**Target volume per atom for Sr2CuO3 (Immm): search over strain along [010] under uniaxial stress**

The strain along [010] under uniaxial stress is sought at which Sr2CuO3 (Immm) has a volume per atom of 14.85 Å³, to within 0.01 Å³. The volume per atom is calculated with SevenNet-0 using SevenNet. Runs can be performed at -1.5, -0.75, 0, +0.75 and +1.5 %, and at no other setting.

The first run, at 0 %, gives 14.91 Å³.

It is known that stretching a crystal usually gives it more volume. As the value was too high, the search moved to −1.5 %, and the result was 14.80 Å³.

A straight line through the last two runs reaches the target at about −0.82 %. The nearest available setting is −0.75 %, which gives 14.85 Å³.

This is within the tolerance, and the search was stopped after three runs.